Goal: among 8 sheets that contain tin, find one whose effective hole mass is 0.243 mₑ within 0.040 mₑ. Method: LDA calculations in SIESTA 5.4.2, one candidate after another. From earlier calculations, the band gap of every candidate is already known:

<table>
<tr><th>candidate</th><th>form</th><th>band gap (eV)</th></tr>
<tr><td>ZrSn2S6</td><td>2 layers</td><td>0.6</td></tr>
<tr><td>PtSnSe2S2</td><td>3 layers</td><td>0.6</td></tr>
<tr><td>GeSn2Se3S3</td><td>single layer</td><td>0.5</td></tr>
<tr><td>Sn3PbO4</td><td>2 layers</td><td>0.9</td></tr>
<tr><td>TiSn2S6</td><td>single layer</td><td>0.4</td></tr>
<tr><td>SnS2</td><td>single layer</td><td>1.4</td></tr>
<tr><td>HfSnO3</td><td>single layer</td><td>3.5</td></tr>
<tr><td>GeSnBi4Te8</td><td>2 layers</td><td>0.5</td></tr>
</table>

Earlier results for sheets that contain tin show that those with a larger band gap mostly have a larger effective hole mass. This rule guides the choice of the next candidate. We start with HfSnO3, which gives 1.401 mₑ. To lower the result, we choose a smaller band gap. The candidate SnS2 (1.4 eV) gives 0.427 mₑ. From the last two results, a straight line points to a band gap near 1.0 eV. Sn3PbO4 is nearest among those left, with 0.9 eV, and gives 1.690 mₑ. The result for Sn3PbO4 moved away from the target, against the rule of thumb. So the band gap does not decide everything. The search continues. To lower the result, we choose a smaller band gap. The candidate TiSn2S6 (0.4 eV) gives 0.282 mₑ. The result lies within the tolerance around the target, which makes this crystal the answer to the search.